Calculations with PBEsol, performed in SIESTA, are used to locate the biaxial strain in the (001) plane at which Ca3SnO (Pm-3m) has a volume per atom of 22.333 Å³, within 0.050 Å³. Within this study, a crystal can be computed at -1.5, -0.75, 0, +0.75 and +1.5 % only.

The search begins at 0 %, where the result is 21.848 Å³. It is well established that stretching a crystal usually gives it more volume. As the current result was too low, the setting +0.75 % was the sensible next choice, and it returned 22.089 Å³. The two latest results, joined by a straight line, suggest about +1.51 %. At +1.5 %, the closest available value, the calculation gives 22.342 Å³. With this result inside the tolerance, the search is complete after three runs.

All runs mentioned in the preceding account appear in the table below, listed in the order in which they were performed.

<table>
<tr><th>strain (%)</th><th>volume per atom (Å³)</th></tr>
<tr><td>0</td><td>21.848</td></tr>
<tr><td>0.75</td><td>22.089</td></tr>
<tr><td>1.5</td><td>22.342</td></tr>
</table>